In this section I try to find which of 12 crystals that contain mercury has a mean nearest-neighbour distance of 2.7890 Å to within 0.0300 Å, calculating the mean nearest-neighbour distance of one candidate after another with PBE+D3(BJ) in VASP.

For each candidate, the mean atomic mass is already known, as shown in the table below.

| candidate | structure | mean atomic mass (u) |
|---|---|---|
| HgPbI4 | R-3m | 152.6 |
| HgSe | wurtzite | 139.8 |
| Hg2AsCl | R3m | 127.9 |
| MgHgS2 | P3m1 | 72.3 |
| Hg3Te2Se | P3m1 | 156.0 |
| Hg2GeSnO5 | P3m1 | 74.7 |
| Cd3HgBr3Cl5 | Cm | 79.6 |
| Hg3As2 | Pn-3m | 150.3 |
| HgS | P3_221 | 116.3 |
| HgPbSe2 | P-6m2 | 141.4 |
| AuHg3 | P6_3/mmc | 199.7 |
| MgHg2SnO5 | P3m1 | 69.4 |

The choice of candidates was guided by earlier results for crystals that contain mercury, which show that those with a higher mean atomic mass mostly have a larger mean nearest-neighbour distance as well.

I started with AuHg3, and its mean nearest-neighbour distance comes out as 2.9435 Å.

This is too high, so the next candidate should have a lower mean atomic mass: HgPbI4, with a mean atomic mass of 152.6 u, which gives 3.1398 Å.

The value for HgPbI4 moved away from the target instead of toward it, so the mean atomic mass is not the whole story, and further candidates were tried. Since the result is too high, I chose a crystal with a lower mean atomic mass next, namely HgS (116.3 u), and it gives 2.4099 Å.

From a linear estimate based on the last two results, the target lies at a mean atomic mass of about 135.2 u. I therefore chose HgSe, the nearest remaining candidate with 139.8 u, which gives 2.6772 Å.

The last two results give a straight line that reaches the target at a mean atomic mass of roughly 149.6 u, and Hg3As2, whose mean atomic mass of 150.3 u is nearest among those left, gives 2.8036 Å.

This is close enough to the target of 2.7890 Å, so this crystal is the one that was sought, found after five runs.